The question: at which pressure does the lattice parameter a of Si3N4 (I-43d) reach 6.379 Å, within 0.006 Å? Calculations with PBEsol in VASP answer it. Runs are available only at 0, 4, 8, 12 and 16 GPa.

We begin at 12 GPa. The result is 6.365 Å. At this point the value is too low. A known fact helps here: pressure usually shortens the lattice parameters. It points the search toward 8 GPa. The value for 8 GPa is 6.394 Å. 8 GPa and 12 GPa are neighbouring settings. The target of 6.379 Å lies between their results. Neither result is within the tolerance. The closest run is 12 GPa, at 6.365 Å. A straight line between the two results reaches the target at about 10.1 GPa.